This search goes through 13 crystals that contain lithium looking for a maximum zone-centre phonon frequency without LO shift of 737 cm⁻¹ within 20 cm⁻¹. The maximum zone-centre phonon frequency without LO shift of each candidate comes from a separate PBE calculation in the unnamed code. From earlier calculations, the bulk modulus of every candidate is already known:

| candidate | bulk modulus (GPa) |
|---|---|
| Li2CdGeSe4 (I-42m) | 33.5 |
| LiBiTe2 (R-3m) | 30.1 |
| Li2CdSiSe4 (I-4) | 32.9 |
| K2Li2GeSe4 (Fddd) | 23.3 |
| LiY6In (P-6m2) | 39.3 |
| Li2TaNbO6 (R3) | 111.3 |
| Li2TaNbO6 (R-3) | 141.8 |
| LiLaTi2O6 (P4/mmm) | 179.6 |
| Li2CdSiS4 (I-4) | 40.0 |
| Li2TaSbO6 (R3) | 135.7 |
| NaLiSc2Te4 (P4/mmm) | 45.7 |
| LiInTeO (Pmm2) | 34.8 |
| LiSn2BiO6 (P4/mmm) | 146.5 |

In earlier results for crystals that contain lithium, the maximum zone-centre phonon frequency without LO shift was mostly higher where the bulk modulus was higher. We use that to pick the next candidate. First up is LiBiTe2. The calculation gives a maximum zone-centre phonon frequency without LO shift of 182 cm⁻¹. Below target. Going to a higher bulk modulus, we calculate LiSn2BiO6 (146.5 GPa) and get 745 cm⁻¹. The result lies within the tolerance, which makes this crystal the answer.